### Search of crystals that contain tin for a crystal of given band gap

Which of 15 crystals that contain tin has a band gap of 2.385 eV, within 0.100 eV? I calculate the band gap one candidate at a time with SCAN in VASP 6.6.1. All calculations start from structures relaxed with r2SCAN.

Each candidate's mean atomic mass is known in advance. The table gives it.

| candidate | mean atomic mass (u) |
|---|---|
| La3AgSnS7 (P6_3) | 72.31 |
| InAuSn (Amm2) | 143.50 |
| CdSnTeS (R3m) | 97.69 |
| SnSiO4 (P-3m1) | 35.13 |
| Si4Sn (I-4m2) | 46.21 |
| SnBi2Se4 (I-4m2) | 121.79 |
| Ba2CaSn3O9 (P-3m1) | 54.32 |
| Cs3Sn2PbI9 (P-3m1) | 132.36 |
| Zn3Pt3Sn2 (Pmm2) | 127.35 |
| Ti2SnC (P6_3/mmc) | 56.61 |
| ZrSnPb2O6 (P4mm) | 72.03 |
| YPtSn (half-Heusler) | 134.23 |
| Ti2SnPb3O9 (Pmm2) | 65.34 |
| MgSi2SnO6 (C2/c) | 29.52 |
| SnSiO4 (P2) | 35.13 |

For crystals that contain tin, earlier results show mean atomic mass and band gap mostly moving in opposite directions: a higher mean atomic mass usually means a smaller band gap. I pick candidates accordingly.

First, Si4Sn: 0.431 eV. Since the value falls short, I move to a lower mean atomic mass and choose SnSiO4 (P-3m1) (35.13 u). The result is 2.351 eV. This crystal meets the target, which ends the search after two runs.